This section finds the share of Hf replaced by Sc that gives HfN (rock salt) a lattice parameter a of 3.1625 Å. The tolerance is 0.0005 Å. PBEsol calculations in VASP 6.6.1 are used. Only the settings 0, 33.3, 66.7 and 100 % can be used.

The first run, at 33.3 %, gives 3.1692 Å. The value is above the target. To find the direction, we run at 66.7 % and get 3.1656 Å.

A straight line through the last two runs reaches the target at about 95 %. The nearest available setting is 100 %. It gives 3.1627 Å. This value is within the tolerance of the target. The search took three runs in total.